**Setting the effective electron mass of SnBr2 (Pnma) through the biaxial strain in the (001) plane**

The question here is at which biaxial strain in the (001) plane the effective electron mass of SnBr2 (Pnma) reaches 0.985 mₑ, within 0.020 mₑ. I answered it with vdW-DF-C09 calculations in SIESTA 5.4.2. I should say that runs are possible at -3.6, -2.4, -1.2 and 0 % and at nothing in between.

At -2.4 %, the first calculation gave 0.743 mₑ. This is below the target, but a single run doesn't show which way to move. A second run at 0 % gave 0.980 mₑ. This result is close enough to 0.985 mₑ, so no further runs are needed. The search took two runs in total.